Which biaxial strain in the (110) plane puts the mean nearest-neighbour distance of Li2La2Ti3O10 (I4/mmm) where I want it

Using PET-OMat-S in UPET 0.3.1, I vary the biaxial strain in the (110) plane until the mean nearest-neighbour distance of Li2La2Ti3O10 (I4/mmm) is 2.0094 Å to within 0.0010 Å. Runs are possible at -2, -1, 0, +1 and +2 % and at no other setting.

At 0 % the result is 1.9971 Å. Result is too low. From physics, stretching a crystal usually moves its atoms apart. Next I ran +2 %, and it gave 2.0101 Å. That matches 2.0094 Å within tolerance. Done. For exactly 2.0094 Å, interpolation between runs gives a setting of about +1.89 %.